## MgAl2 (cubic Laves): dependence of the maximum zone-centre phonon frequency without LO shift on biaxial strain in the (001) plane

Calculations with PBE in SIESTA 5.4.2 were used to find the biaxial strain in the (001) plane that brings the maximum zone-centre phonon frequency without LO shift of MgAl2 (cubic Laves) to 431.1 cm⁻¹ within 0.7 cm⁻¹. Within this data set, the setting takes the values -0.75, 0, +0.75 and +1.5 % only.

The search starts at 0 %, with a result of 434.3 cm⁻¹. As the value is above the target and its dependence on the setting is not yet known, a further run was made at −0.75 %, yielding 439.6 cm⁻¹. A linear estimate based on the last two runs gives about +0.45 %. Of the available settings, +0.75 % is closest. It yields 430.6 cm⁻¹. With this result inside the tolerance, the search is complete. It required three runs.